Using PBE+D3 in SIESTA, runs at several settings of the pressure are made until the lattice parameter a of Zn2GaAgO4 (P2/m) lies within 0.0040 Å of 5.4108 Å. The available settings are limited to 0, 2, 4 and 6 GPa.

A first calculation at 0 GPa gives 5.4401 Å.

The value so far is too high. Since pressure usually shortens the lattice parameters, the next setting is 2 GPa, which gives 5.4097 Å.

With this result inside the tolerance, the search is complete after two runs.